Search among crystals of space group P3m1 that contain sulfur for a crystal with a specified band gap

We searched 8 crystals of space group P3m1 that contain sulfur for a crystal whose band gap equals 0.725 eV to within 0.040 eV, calculating one candidate at a time with PBEsol in CP2K 2026.2. Structural relaxation had been carried out beforehand with r2SCAN, and those structures were used without change.

The table below lists the mean atomic mass, known in advance for each candidate.

| candidate | mean atomic mass (u) |
|---|---|
| HgPb3S4 | 118.8 |
| Mg3HgS4 | 50.2 |
| ZnHgS2 | 82.5 |
| Zn3SeS2 | 56.5 |
| ZrHfSnS6 | 64.5 |
| Zn8Se3S5 | 57.5 |
| Cd3HgS4 | 83.3 |
| Zn3HgS4 | 65.6 |

For crystals of space group P3m1 that contain sulfur, previous results indicated that a higher mean atomic mass was mostly accompanied by a smaller band gap. This trend was used to choose the next candidate. The initial candidate, HgPb3S4, gave a band gap of 0.607 eV. Since the value fell short of the target, the next candidate had a lower mean atomic mass. This was Cd3HgS4 (83.3 u), which gave 0.432 eV. The rule of thumb failed for Cd3HgS4, whose result lay further from the target. The mean atomic mass alone was therefore not decisive, and the search went on. The next candidate, Zn3HgS4, was chosen for its lower mean atomic mass of 65.6 u, because the previous value was too low. It gave 0.716 eV. This value agreed with the target of 0.725 eV within the tolerance, and the crystal was taken as the one sought.